Finding the share of Ag replaced by Pb at which Ag5HgSn2 (Pm) reaches a wanted density of states near the Fermi level

At which share of Ag replaced by Pb does the density of states near the Fermi level of Ag5HgSn2 (Pm) reach 0.348 states/eV per atom, within 0.006 states/eV per atom? We answer this with PBEsol calculations in the unnamed code. Runs can be performed at 0, 5, 10 and 20 %, but not at any intermediate setting.

At 0 %, the first result is 0.255 states/eV per atom. Our first choice was an extreme setting, and its result was too low. All remaining candidates therefore lie on one side, and 10 % comes next, with a result of 0.335 states/eV per atom. Going further in the same direction, to 20 %, yields 0.364 states/eV per atom. No available setting meets the tolerance. The neighbours 10 % and 20 % bracket the target of 0.348 states/eV per atom, and 10 % comes closest at 0.335 states/eV per atom. Linear interpolation puts the target near 14.5 %.